The target is a maximum zone-centre phonon frequency without LO shift of 357.73 cm⁻¹, within 30.00 cm⁻¹. The candidates are 13 crystals of three elements. One candidate at a time is calculated with PBEsol in VASP 6.6.1. Earlier calculations give the mean nearest-neighbour distance of each candidate. The table lists these values.

| candidate | mean nearest-neighbour distance (Å) |
|---|---|
| ScIn5N6 (P-4m2) | 2.1431 |
| Hf2GeO6 (C222) | 1.8258 |
| Al4BiAs3 (P3m1) | 2.4963 |
| Na2CaSe2 (Ibam) | 2.8172 |
| VGaFe2 (Heusler) | 2.4442 |
| Sc4GaN5 (C2/m) | 2.1972 |
| Be4TeO7 (F-43m) | 1.6548 |
| Cu2AsBr (P3m1) | 2.3206 |
| Li2PtSb (F-43m) | 2.7179 |
| AgHg2N (P4/mmm) | 2.2557 |
| ZrHfN2 (P4/nmm) | 2.2446 |
| CsAuTe (Pmma) | 2.9804 |
| AlGaS5 (I-4) | 2.3055 |

The choice of candidate follows a rule for crystals of three elements. In earlier results, a larger mean nearest-neighbour distance mostly came with a lower maximum zone-centre phonon frequency without LO shift. The search starts with CsAuTe. The result is 200.91 cm⁻¹. This is below the target. The next candidate should have a smaller mean nearest-neighbour distance. The choice is Li2PtSb (2.7179 Å), which gives 372.46 cm⁻¹. This result meets the target of 357.73 cm⁻¹. The search ends with this crystal.